The aim is to set the biaxial strain in the (11-20) plane so that Mn3TeO6 (R-3) reaches a mean nearest-neighbour distance of 1.973 Å, to within 0.001 Å. Calculations with r2SCAN in VASP are used for this. Only a fixed set of settings is allowed: -2.25, -1.5, -0.75 and 0 %.

To begin, we take -0.75 %. This yields 1.978 Å. The current value is too high. It is known that stretching a crystal usually moves its atoms apart. This points towards -1.5 %, which gives 1.973 Å. The target is met, so the search finishes.